# Finding the biaxial strain in the (001) plane that gives W2MoO9 (Cmmm) a chosen mean nearest-neighbour distance

The aim is to find the biaxial strain in the (001) plane at which W2MoO9 (Cmmm) has a mean nearest-neighbour distance of 1.938 Å, within 0.001 Å. The runs were made with PET-OMat-S in UPET 0.3.1. Runs are possible at 0, +1.2, +2.4 and +3.6 %, and not at any setting in between.

The search starts at +1.2 %, with a result of 1.929 Å. Here the value is too low, and stretching a crystal usually moves its atoms apart. This points to +3.6 % as the next setting, which yields 1.947 Å. The last two results, joined by a straight line, reach the target at about +2.4 %. A run at +2.4 %, the nearest setting, gives 1.938 Å. The result lies within the tolerance, and the search stops here.